## A hunt through crystals of the ReO3 type for a target shear modulus

Out of 9 crystals of the ReO3 type, which one comes to a shear modulus of 23.1 GPa, within 4.0 GPa? We check the candidates one after another with r2SCAN in VASP 6.6.1.

Previous calculations provide a starting point: the mean nearest-neighbour distance of each candidate, shown here.

```
candidate  mean nearest-neighbour distance (Å)
MoO3                                      1.89
WO3                                       1.90
YF3                                       2.18
WSe3                                      2.45
WS3                                       2.33
ReO3                                      1.88
YBr3                                      2.78
ScF3                                      2.02
BiF3                                      2.26
```

Previous results give us a rule of thumb for crystals of the ReO3 type. When their mean nearest-neighbour distance is larger, their shear modulus is mostly lower, and this guides the choice. Our first calculation, for YF3, gives 30.1 GPa. The result is above the target, so we turn to a crystal with a larger mean nearest-neighbour distance, namely BiF3 (2.26 Å), which gives 24.9 GPa. That settles it: this crystal is the one we were after.